At which strain along [11-20] under uniaxial stress does the density of WP (WC type) reach 12.11 g/cm³, within 0.01 g/cm³? This is answered by calculations with PBE in GPAW 26.7.0. Runs can be carried out at -2, -1, 0, +1 and +2 %, and at no other setting.

The search starts at 0 %. The result there is 12.16 g/cm³.

The current value is too high, and stretching a crystal usually lowers its density. Accordingly, +2 % is chosen next. It gives 12.04 g/cm³.

The last two results, joined by a straight line, meet the target at about +0.8 %. At +1 %, the available setting closest to this, the result is 12.10 g/cm³.

The result lies within the tolerance of the target value, and the search stops after three runs.

In order of execution, the runs described above are as follows.

```
strain (%),density (g/cm³)
0,12.16
2,12.04
1,12.10
```